A search over biaxial strain in the (0001) plane for a chosen density of MgBr2 (CdI2 type)

To find the biaxial strain in the (0001) plane at which MgBr2 (CdI2 type) had a density of 3.848 g/cm³, within 0.006 g/cm³, a series of PET-OMat-S+D3(BJ) calculations was run in UPET. The calculations were restricted to the settings -1, -0.5, 0, +0.5 and +1 %, and no other values were accessible.

Starting at 0 %, the first result was 3.877 g/cm³. At this stage the result was too high. It is known that stretching a crystal usually lowers its density, so the search moved to +0.5 %. There the value was 3.850 g/cm³. Since this fell within the tolerance, the search stopped after two runs.